### Volume per atom of HfNiSiGe (Pm) as a function of biaxial strain in the (001) plane

PBE calculations with VASP locate the biaxial strain in the (001) plane giving HfNiSiGe (Pm) a volume per atom of 16.028 Å³ (tolerance 0.040 Å³). The accessible settings are restricted to -2.4, -1.2, 0, +1.2 and +2.4 %.

The run at 0 % returns 15.833 Å³. The value is too low. Since stretching a crystal usually gives it more volume, the next setting is +2.4 %, which gives 16.213 Å³. Linear estimation puts the target at about +1.2 %. The nearest setting available is +1.2 %, giving 16.029 Å³. This satisfies the tolerance, and the search is complete after three runs.